Among 9 crystals of three elements, the aim is one with an effective electron mass of 0.571 mₑ, within 0.020 mₑ. Candidates are calculated one after another with PBE in Quantum ESPRESSO 7.5.

Below is the band gap of each candidate, taken from earlier calculations.

| candidate | band gap (eV) |
|---|---|
| ZnIn2Te4 (I-4) | 0.8 |
| GeSiC2 (P-4m2) | 1.5 |
| Tl3BiF6 (Fm-3m) | 1.9 |
| CaClF (P6_3/mmc) | 5.5 |
| Zn7HgS8 (P3m1) | 1.5 |
| LaGaO3 (Imma) | 3.2 |
| B3AsN2 (I-4m2) | 0.8 |
| ZnGe2O5 (Cmcm) | 1.3 |
| Zn4HgS5 (I-4m2) | 1.2 |

Earlier results for crystals of three elements point to a rule that holds for most of them: a larger band gap goes with a larger effective electron mass. The candidates were picked on that basis. For ZnGe2O5, the first candidate, the result is 0.225 mₑ. Below the target. LaGaO3 has a larger band gap, 3.2 eV, and gives 0.408 mₑ. Since the value is too low, the next choice is CaClF, whose band gap is larger at 5.5 eV. The result is 0.558 mₑ. That meets the target of 0.571 mₑ, and the search stops after three runs.